## Strain along [001] under uniaxial stress as a means of fixing the transverse strain of NbWAs2P2 (Cm)

Aim: to find the strain along [001] under uniaxial stress at which the transverse strain of NbWAs2P2 (Cm) reaches 0.45 %, within 0.10 %. Method: r2SCAN calculations in VASP 6.6.1. The protocol allows calculations at -3, -1.5, +1.5 and +3 % and at no intermediate or further settings.

First setting: +3 %. Result: −0.94 %. At this stage the result is too low, and a crystal that is stretched in one direction usually shrinks across it. Setting +1.5 % is therefore run next. It gives −0.49 %.

Drawing a straight line through the two latest results puts the target near −1.6 %, so the next run is at −1.5 %. It gives 0.50 %. This meets the target of 0.45 % within the tolerance, and the search stops here.